## Adjusting the biaxial strain in the (001) plane to set the mean nearest-neighbour distance of TaNb3O8 (Cmmm)

Using PBEsol in VASP, we seek the biaxial strain in the (001) plane for which the mean nearest-neighbour distance of TaNb3O8 (Cmmm) comes to 2.0220 Å, allowing a tolerance of 0.0020 Å. Only the settings -1, 0, +1 and +2 % were available for the calculations, and any answer must be drawn from them.

A first calculation at 0 % gives 2.0086 Å.

The value so far was too low. Because stretching a crystal usually moves its atoms apart, the next run used +1 %, which gave 2.0229 Å. This lies within the tolerance, so the search ends here.